### Search among crystals that contain aluminium for a specified minimum direct gap

A crystal with a minimum direct gap of 0.67 eV, within 0.10 eV, was searched for among 9 crystals that contain aluminium. To this end, the minimum direct gap was computed with CP2K 2026.2, using PBEsol, for one candidate at a time. For each candidate, the mean nearest-neighbour distance obtained in earlier calculations is summarized in the table below.

```
candidate           mean nearest-neighbour distance (Å)
AlIn2P3 (Imm2)                                     2.44
Al3GaO6 (R-3)                                      1.87
Al2GaSbAs2 (I-4m2)                                 2.53
Al2GaInO6 (P-3m1)                                  1.92
AlGa3O6 (R3)                                       1.92
Al6GaAs6P (Imm2)                                   2.46
AlSbAs2 (Pmn2_1)                                   2.53
Al2AsP (P-4m2)                                     2.41
AlIn4P5 (R3m)                                      2.50
```

Earlier results for crystals that contain aluminium show that those with a larger mean nearest-neighbour distance mostly have a smaller minimum direct gap. This trend was used to guide the choice of candidates. The calculation for Al3GaO6, chosen as the first candidate, yielded 4.49 eV. This result is too high, so a crystal with a larger mean nearest-neighbour distance was chosen next: Al2GaSbAs2, whose mean nearest-neighbour distance is 2.53 Å. It gave 0.73 eV. This crystal matches the target of 0.67 eV within the tolerance and was accordingly taken as the result of the search.